Screening of crystals of space group I-42m for a target band gap

Among 8 crystals of space group I-42m, the aim was to find one with a band gap of 4.2 eV within 0.2 eV. The band gap was calculated for one candidate at a time with optB86b-vdW in VASP. The geometries used here were taken from earlier relaxations with r2SCAN. The following table gives the mean atomic mass of each candidate, which was available beforehand.

| candidate | mean atomic mass (u) |
|---|---|
| Li2HgPbTe4 | 117 |
| Cu2HgPbTe4 | 131 |
| CdCu2SnSe4 | 84 |
| Ga3AlAs4 | 67 |
| BaCaHf2O6 | 63 |
| SrCaHf2O6 | 58 |
| CaHf2PbO6 | 70 |
| CdCu2GeTe4 | 103 |

Among crystals of space group I-42m, earlier results showed that the band gap was mostly smaller where the mean atomic mass was higher, and candidates were chosen accordingly. The first candidate was Cu2HgPbTe4, for which the band gap came out as 0.0 eV. The next candidate, CaHf2PbO6, was chosen for its lower mean atomic mass of 70 u, because the previous value was too low. It gave 3.4 eV. The value was below the target. A crystal with a lower mean atomic mass, SrCaHf2O6 at 58 u, was calculated next and yielded 4.3 eV. This crystal was therefore the one sought, and the search ended.